## Setting the density of states near the Fermi level of Co2Rh (CdI2 type) through the thickness of a film with (10-10) faces

I search for the thickness of a film with (10-10) faces that gives Co2Rh (CdI2 type) a density of states near the Fermi level of 1.327 states/eV per atom, within 0.005 states/eV per atom. The runs use PBE in GPAW. I can run the calculations at 4.5, 6.8, 9 and 11.3 Å and at no other settings.

The first result, at 6.8 Å, is 1.386 states/eV per atom. The value lies above the target. To find the direction, I add a run at 11.3 Å, which gives 1.310 states/eV per atom.

The target sits between what 6.8 Å and 11.3 Å give. I run 9 Å, between them, which gives 1.326 states/eV per atom. This meets the target 1.327 states/eV per atom within the tolerance, so no further runs are needed.